At which strain along [111] under uniaxial stress does the density of GaP (zinc blende) reach 3.99 g/cm³, within 0.01 g/cm³? I ran PBE calculations in SIESTA 5.4.2 to find out. The runs are limited to the following settings: -2, -1, 0, +1 and +2 %.

First run at 0 %: 3.93 g/cm³.
Stretching a crystal usually lowers its density. Given that the value is too low, -1 % is the sensible next setting, and it gives 3.96 g/cm³.
A linear estimate gives about -2.0 %. The closest available setting is -2 %, with 3.99 g/cm³.
Close enough to the target of 3.99 g/cm³. Done after three runs.